The aim is to identify, among 8 point defects in crystals that contain lutetium, a crystal with a defect formation energy within 0.200 eV of 6.231 eV. The defect formation energy is obtained with MACE-MPA-0 in MACE 0.3.16 for a single candidate at a time. The outward shift of the neighbours of each candidate, known from earlier calculations, is listed in the table below.

| candidate | crystal structure | defect | mean outward shift of neighbours (Å) |
|---|---|---|---|
| LuYO3 | R32 | O vacancy (site 1 of 2), cell of 29 atoms | 0.13 |
| LuSi2 | P6/mmm | Lu vacancy, cell of 35 atoms | -0.04 |
| KLuS2 | R-3m | K vacancy, cell of 27 atoms | 0.02 |
| RbLuO2 | R-3m | O vacancy, cell of 27 atoms | 0.18 |
| La2Lu2Y2O9 | P3m1 | Lu-on-La antisite (site 2 of 2), cell of 45 atoms | -0.12 |
| LuTlSe2 | R-3m | Se vacancy, cell of 27 atoms | 0.20 |
| La2LuScO6 | Pm | O vacancy (site 1 of 6), cell of 29 atoms | 0.22 |
| LuTaO4 | C2/c | O vacancy (4-fold site), cell of 23 atoms | 0.02 |

The selection is guided by a trend found earlier for point defects in crystals that contain lutetium: those with a larger outward shift of the neighbours tend to have a higher defect formation energy.

The first candidate is the Lu vacancy in LuSi2, for which the defect formation energy comes out as 1.400 eV.

Since the value is too low, the O vacancy in RbLuO2 is calculated next, its outward shift of the neighbours (0.18 Å) being larger. The result is 6.151 eV.

This crystal therefore meets the requirement, and the search ends.